HfCo6Ge6 (P6/mmm): matching a target mean nearest-neighbour distance by varying the biaxial strain in the (10-10) plane

The task was to set the biaxial strain in the (10-10) plane so that HfCo6Ge6 (P6/mmm) had a mean nearest-neighbour distance of 2.3898 Å, within 0.0030 Å. Calculations with PBEsol in the unnamed plane-wave code answered it. We could run the calculations at -1.6, -0.8, 0, +0.8 and +1.6 % and at no other settings.

The first run was at +0.8 %. It gave 2.4371 Å. So far the result was too high. It is known that stretching a crystal usually moves its atoms apart. That pointed to 0 % as the next setting. The run gave 2.4236 Å.

We drew a straight line through the last two results. It hit the target near -2.00 %. We ran the closest setting, -1.6 %, and got 2.3914 Å. That met the tolerance. The search was over after three runs.